### Which of the crystals that contain iron has the wanted longitudinal speed of sound

The aim is to find, among 11 crystals that contain iron, one with a longitudinal speed of sound of 3.96 km/s, within a tolerance of 0.09 km/s. The calculations use SevenNet-0 in SevenNet 0.13.0 and are done one candidate at a time.

For each candidate, the volume per atom from earlier calculations is as follows.

```
candidate,volume per atom (Å³)
Fe4Ni5Pt (P2/m),11.713
Fe8CoNi3 (P-3m1),10.393
InFeO3 (R32),11.953
Fe2PdPt (Pmmm),13.822
InFe2Co4Ge (R-3m),12.475
FeSb3 (Im-3),23.851
Fe2PdPt (Cmmm),13.822
YFePt4 (P-6m2),17.843
Ti2GaFeCo2 (Cmcm),12.998
LiHfFeO4 (I-4m2),11.697
FeCoB2 (Amm2),7.858
```

The choice is guided by what earlier results show for crystals that contain iron: where the volume per atom is larger, the longitudinal speed of sound is mostly lower. The search begins with Fe2PdPt (Cmmm), and the result is 4.10 km/s. The value is too high, which points to a larger volume per atom. The next choice, YFePt4 at 17.843 Å³, yields 3.94 km/s. So this is the crystal that was looked for, and no further candidates need to be checked.